Screening films with (11-20) faces for a target electron affinity

I want to find, among 13 films with (11-20) faces, one with an electron affinity of 4.4 eV, within 0.1 eV. I compute the candidates one after another with PBE+D3 in GPAW. The crystal structures were relaxed beforehand with PBEsol. Known values of the band gap, from earlier calculations, for each candidate:

| candidate | crystal structure | film | band gap (eV) |
|---|---|---|---|
| CdZnS2(11-20) | P3m1 | 5.9 Å | 2.29 |
| ZnS(11-20) | wurtzite | 3.8 Å | 3.41 |
| SnGeSiC(11-20) | P3m1 | 7.4 Å | 0.31 |
| Cd2AsCl(11-20) | P3m1 | 8.8 Å | 0.73 |
| AlGa2SbP2(11-20) | P3m1 | 8.0 Å | 0.93 |
| BeSiP2(11-20) | R3m | 10.8 Å | 0.19 |
| AlInSbAs(11-20) | R3m | 8.7 Å | 0.98 |
| ZnSiN2(11-20) | P3m1 | 9.1 Å | 1.12 |
| SiC(11-20) | wurtzite | 9.2 Å, H-capped | 2.83 |
| Zn2TeSe(11-20) | P3m1 | 4.1 Å | 2.74 |
| SrAl2Si2(11-20) | P-3m1 | 8.4 Å | 0.44 |
| ZnGeAsP(11-20) | R3m | 7.8 Å | 0.42 |
| HgZnTe2(11-20) | P3m1 | 4.4 Å | 2.13 |

Guide for the search: among films with (11-20) faces, earlier results show that a larger band gap mostly comes with a smaller electron affinity. Run 1: ZnGeAsP(11-20), with an electron affinity of 4.6 eV. The last value is too high. I continue with Cd2AsCl(11-20), whose band gap of 0.73 eV is larger, and get 4.4 eV. With this crystal the target is met, and I end the search after two runs.